Volume per atom of TiO2 (rutile) as a function of share of Ti replaced by Hf

Calculations with r2SCAN in the unnamed code are used to find the share of Ti replaced by Hf at which TiO2 (rutile) attains a volume per atom of 10.614 Å³, to within 0.100 Å³. Calculations are available only at the settings 0, 25, 50, 75 and 100 %.

Starting at 50 %, the calculation returns 11.479 Å³.
To learn which way to move from a value above the target, a second calculation is carried out at 0 %. It gives 10.402 Å³.
Since the results at 0 % and 50 % bracket the target, 25 % is chosen next. The run gives 10.937 Å³.
The search ends without a setting that satisfies the tolerance. The results for 0 % and 25 %, adjacent among the available settings, bracket the target of 10.614 Å³ without falling within the tolerance of it. The closest result is 10.402 Å³, obtained with 0 %. A straight line between the two results meets the target near 10 %.

The runs are summarized below in the sequence in which they were made.

| share replaced (%) | volume per atom (Å³) |
|---|---|
| 50 | 11.479 |
| 0 | 10.402 |
| 25 | 10.937 |